## Finding the biaxial strain in the (001) plane that gives Pb6Te3SeS2 (Pmmm) a target density

We looked for the biaxial strain in the (001) plane that brings the density of Pb6Te3SeS2 (Pmmm) to 8.018 g/cm³ (tolerance 0.020 g/cm³), calculating with PBEsol in the unnamed code. We can carry out calculations at -1.5, -0.75, 0, +0.75 and +1.5 %, and at no other settings.

The first run, at -1.5 %, gives 8.263 g/cm³. At this stage the value is too high. Given that stretching a crystal usually lowers its density, the next setting is 0 %, at 8.106 g/cm³. From the last two runs, a linear estimate gives roughly +0.84 %. The run at +0.75 %, the closest available, yields 8.027 g/cm³. This is close enough to 8.018 g/cm³, and the search ends after three runs.